At which thickness of a hydrogen-capped film with (110) faces does the ionisation energy of SiC (zinc blende) reach 5.118 eV? We allow a tolerance of 0.007 eV and find the answer with PBEsol+D3 calculations in SIESTA. The atomic positions and cell shapes come from an earlier relaxation with PBEsol. The settings available to us are limited to 4.6, 6.2, 7.7 and 9.3 Å, so the search has to stay within these values.

The search starts at 7.7 Å, where the result is 5.135 eV. The value is above the target. With only one result, we do not yet know which direction lowers it, so we try 6.2 Å next and get 5.181 eV. Moving that way took us further from the target. We therefore go to the other side, to 9.3 Å. The result is 5.116 eV. This is close enough to the target of 5.118 eV, so the search ends after three runs.